A search among crystals that contain aluminium for a prescribed band gap

Which of 9 crystals that contain aluminium has a band gap of 3.215 eV, within 0.100 eV? The candidates are calculated one by one with PBE in CP2K 2026.2.

The table below lists the candidates together with their mean atomic masses, which are already known.

```
candidate      structure  mean atomic mass (u)
Na2AlGaSi4O12         C2                 22.35
MgAl4CdO8          F-43m                 26.62
ScAl2Ga3N6          P31m                 32.68
YAl4N5              I4/m                 26.69
Cr4AlCuS8          F-43m                 39.64
AlGa5Sb6              Cm                 92.18
YAlGa4N6              Cm                 39.90
Ta2Al           P4_2/mnm                129.63
La2AlAg5            R-3m                105.52
```

For crystals that contain aluminium, earlier results indicate that the band gap is mostly smaller where the mean atomic mass is higher. The choice of the next candidate follows this.

For Cr4AlCuS8, the first candidate, the calculated band gap is 0.264 eV. This is too low, so a crystal with a lower mean atomic mass is taken next: Na2AlGaSi4O12, whose mean atomic mass is 22.35 u. It gives 4.534 eV. A straight line through the last two results puts the target at a mean atomic mass of about 27.69 u. Of the remaining candidates, YAl4N5 comes nearest (26.69 u), and it gives 2.497 eV. As the value falls short of the target, the next candidate is chosen with a lower mean atomic mass. This is MgAl4CdO8 (26.62 u), which yields 3.476 eV. After four runs, no crystal satisfying the criterion has been found. The results obtained and the rule that directed the search indicate a mean atomic mass in the range from 26.62 u to 26.69 u for the wanted crystal. No candidate that has not yet been tried lies in this range. The nearest value recorded is 3.476 eV, for MgAl4CdO8.